The goal is a crystal with a formation energy of 0.4072 eV/atom. A deviation of up to 0.0500 eV/atom is accepted. There are 13 crystals of space group R3m that contain carbon to choose from. We calculate them one by one with MACE-MPA-0 in MACE.

The table below gives the volume per atom of every candidate. These values come from earlier calculations.

| candidate | volume per atom (Å³) |
|---|---|
| TaNb3CN3 | 11.1 |
| HfWCN | 11.1 |
| Si6PbC7 | 11.7 |
| TaWCN | 10.7 |
| TaNb2VC3 | 11.9 |
| Ge2SnC | 19.5 |
| ZrAlCN | 11.1 |
| Si6SnC7 | 11.3 |
| Si5Ge2C3 | 14.8 |
| Si3GeC | 16.7 |
| HfWMoC2 | 12.5 |
| Ga2CS | 15.9 |
| TiTaNb2C3 | 12.3 |

The choice follows a trend seen in earlier results for crystals of space group R3m that contain carbon. Those with a larger volume per atom mostly have a higher formation energy. TiTaNb2C3 is calculated first. It gives -0.6231 eV/atom. Since the result is too low, Ge2SnC comes next. Its volume per atom of 19.5 Å³ is larger. The calculation gives 0.4346 eV/atom. This meets the target of 0.4072 eV/atom, so the search ends here.